Aim: among 13 films with (100) faces, find one with a work function of 3.46 eV, within 0.07 eV. Candidates are calculated one by one with PBE in the unnamed code.

Earlier calculations already provide the mean nearest-neighbour distances of the candidates, shown here:

| candidate | crystal structure | film | mean nearest-neighbour distance (Å) |
|---|---|---|---|
| Ti2Si3Ge(100) | C2 | 4.2 Å | 2.47 |
| WMoSi4(100) | Cmmm | 6.8 Å | 2.56 |
| TiNb3N4(100) | Imm2 | 5.9 Å | 2.08 |
| CsRb4Ca2As3(100) | I4/mmm | 10.9 Å | 3.32 |
| Si2Ge3Sn6Pb(100) | C2 | 19.9 Å | 2.68 |
| Co2NiSi6(100) | Immm | 7.6 Å | 2.32 |
| Zr2Au(100) | I4/mmm | 9.9 Å | 2.92 |
| AlBP2(100) | C2/m | 11.8 Å | 2.02 |
| CoNiSiGe(100) | P2_1 | 4.6 Å | 2.28 |
| Al5Cu5Ag3Ir2(100) | – | 8 Å, Ir at the surface | 2.55 |
| La2NiS4(100) | I4/mmm | 9.4 Å | 2.54 |
| LaIrSi3(100) | I4mm | 6.4 Å | 2.54 |
| CrCoSi2(100) | P2_1 | 9.1 Å | 2.29 |

Earlier results for films with (100) faces show that a larger mean nearest-neighbour distance mostly goes with a smaller work function, which guides the choice.

First candidate: TiNb3N4(100), with a work function of 3.95 eV.

The result is too high. Next comes CoNiSiGe(100), whose mean nearest-neighbour distance is larger (2.28 Å). It gives 4.69 eV.

The result for CoNiSiGe(100) moved away from the target, against the rule of thumb, so mean nearest-neighbour distance is not all that counts. The search goes on. To come down, the next choice is Si2Ge3Sn6Pb(100), whose mean nearest-neighbour distance of 2.68 Å is larger. It gives 4.44 eV.

This is too high. The next candidate should have a larger mean nearest-neighbour distance. Zr2Au(100), at 2.92 Å, gives 3.44 eV.

This crystal is the one the search was looking for.